Target: a band gap of 1.763 eV for BC2N (Pmm2), tolerance 0.004 eV. Variable: biaxial strain in the (100) plane. Calculations: PBE in VASP. Runs are available only at the following settings: -2.25, -1.5, -0.75 and 0 %.

At 0 %, the first result is 1.679 eV. Result of the first run, made at an extreme setting: too low. This leaves settings on one side only. -0.75 % is run next and gives 1.710 eV. Drawing a straight line through the last two points puts the target near -2.03 %. The run at -2.25 %, the closest available setting, gives 1.760 eV. The target of 1.763 eV is met within tolerance, and the search stops here.

The following table records each run described above, in the order performed.

```
strain (%)  band gap (eV)
0                   1.679
-0.75               1.710
-2.25               1.760
```